Using the unnamed code with PBE, candidates from 12 point defects in crystals that contain carbon are calculated one by one until the substitution energy matches 1.3 eV within 0.3 eV. For each candidate, the change in volume per atom was obtained in earlier calculations. The values are collected here.

| candidate | crystal structure | defect | change in volume (%) |
|---|---|---|---|
| Si4GeC5 | P3m1 | Bi-doped, cell of 40 atoms | 3.4 |
| Ti3WC4 | R-3m | Zr-doped, cell of 32 atoms | 1.8 |
| Sc6In2CN | Fm-3m | Pb-doped, cell of 40 atoms | 0.1 |
| Si6GeC5 | Cm | As-doped, cell of 36 atoms | 4.2 |
| Nb6AlSiC4 | P-6m2 | Pb-doped, cell of 48 atoms | 1.1 |
| HfTa3C4 | R-3m | N-doped, +3% biaxial strain in the (111) plane, cell of 32 atoms | -0.1 |
| Si3Ge3Sn2C2 | Cm | In-doped, cell of 30 atoms | -0.3 |
| HfMoC2 | P-3m1 | Zr-doped, cell of 36 atoms | 0.2 |
| Ta2NbC3 | P-3m1 | Ti-doped, cell of 24 atoms | -0.7 |
| Cu3HgC | R-3m | Au-doped, cell of 35 atoms | -0.8 |
| Al2CS | R3m | N-doped, −3.6% biaxial strain in the (0001) plane, cell of 28 atoms | -0.7 |
| SiC | P6_3mc | Bi-doped, cell of 32 atoms | 4.5 |

Earlier results for point defects in crystals that contain carbon show that those with a larger change in volume per atom mostly have a higher substitution energy, and this guides the choice.

We start with Bi-doped Si4GeC5. Its substitution energy comes out as 6.0 eV.

With the value above the target, N-doped HfTa3C4 is chosen for its smaller change in volume per atom of -0.1 %. It yields -1.0 eV.

Drawing a straight line through the last two results gives a change in volume per atom of about 1.0 %. The closest remaining candidate is Pb-doped Nb6AlSiC4, at 1.1 %, which gives 1.3 eV.

Here the search ends, since this is the crystal we wanted.